# Picking a crystal by maximum zone-centre phonon frequency without LO shift from among crystals of space group P4mm that contain platinum

Which of these 14 crystals of space group P4mm that contain platinum has a maximum zone-centre phonon frequency without LO shift of 264.3 cm⁻¹? We accept anything within 6.0 cm⁻¹ and check candidates one by one with PET-OMat-S calculations in UPET.

We start from what earlier calculations tell us about the mean nearest-neighbour distance of each candidate:

```
candidate    mean nearest-neighbour distance (Å)
PtIr3Si4                                    2.42
TiNiPtRu                                    2.59
Al3NiCuPt                                   2.57
MnNi4Pd2Pt                                  2.56
MnFe4Ni3Pt2                                 2.55
Al3CuPd3Pt                                  2.62
Au5Pt3                                      2.85
Fe3NiPt                                     2.53
MnFe2Pd5Pt2                                 2.67
Fe5Ni2Pd2Pt                                 2.57
Ni2PdPt                                     2.53
Al3CoPtRh                                   2.56
MnFe6CoPt2                                  2.51
FeNiPtW                                     2.61
```

For crystals of space group P4mm that contain platinum, earlier results suggest that a larger mean nearest-neighbour distance mostly goes with a lower maximum zone-centre phonon frequency without LO shift. That tells us which candidate to try. Starting with FeNiPtW, the maximum zone-centre phonon frequency without LO shift is 239.6 cm⁻¹. With the value below the target, Fe5Ni2Pd2Pt is tried next for its smaller mean nearest-neighbour distance of 2.57 Å. The result is 266.5 cm⁻¹. This is the crystal we were looking for, so the search ends here.